## Finding the strain along [111] under uniaxial stress at which TaAg3 (Cu3Au type) reaches a target volume per atom

This section determines which strain along [111] under uniaxial stress brings the volume per atom of TaAg3 (Cu3Au type) to 18.24 Å³ within 0.02 Å³, using PBE in GPAW. Calculations are available only at -3, -1.5, 0, +1.5 and +3 %.

Beginning at 0 %, the calculation returns 18.04 Å³. It is known that stretching a crystal usually gives it more volume. Given a result that is too low, the search continued with +3 %, which gave 18.24 Å³. The result is close enough to 18.24 Å³ to lie within the tolerance, so the search stops here.